### A search among crystals of three elements for a wanted value of minimum direct gap

The question is which of 8 crystals of three elements has a minimum direct gap of 2.357 eV, within 0.100 eV. The minimum direct gap was calculated for one candidate at a time, with PBEsol+D3(BJ) in SIESTA 5.4.2. Before these calculations, the structures were relaxed with a different method, PBE. The candidates and their known mean atomic masses are as follows.

```
candidate  structure  mean atomic mass (u)
LiAlO2          R-3m                    16
SiGeO4          Cmmm                    27
Si3Ge3N8          Pm                    30
GeSnO4        Pmn2_1                    43
GaInO3            Cm                    47
Si7SnC8         P3m1                    26
AlInAs2          R3m                    73
GaInO3          C2/m                    47
```

Earlier results for crystals of three elements show that those with a higher mean atomic mass mostly have a smaller minimum direct gap, and this is used to guide the choice of candidates.

Starting with GeSnO4, the result is 0.473 eV. Since the result is below the target, I chose a crystal with a lower mean atomic mass, namely SiGeO4 (27 u), which gave 2.350 eV. This crystal is therefore the one that was sought.